## Finding the pressure that gives Ge3PbTe4 (R3m) a target refractive index at 193 nm

This search asks at which pressure the refractive index at 193 nm of Ge3PbTe4 (R3m) reaches 1.220, within 0.020. HSE06 calculations in VASP 6.6.1 answer it. The data set contains runs at 0, 1, 2 and 3 GPa only.

A first run at 0 GPa returns 1.030. A value that is too low at the outermost setting leaves only one direction open. The search therefore tries 2 GPa next and obtains 1.406. Drawing a straight line through the last two results, we expect the target at about 1.0 GPa. The run at 1 GPa, the nearest option, yields 1.214. The target, 1.220, is reached within the tolerance, and the search stops.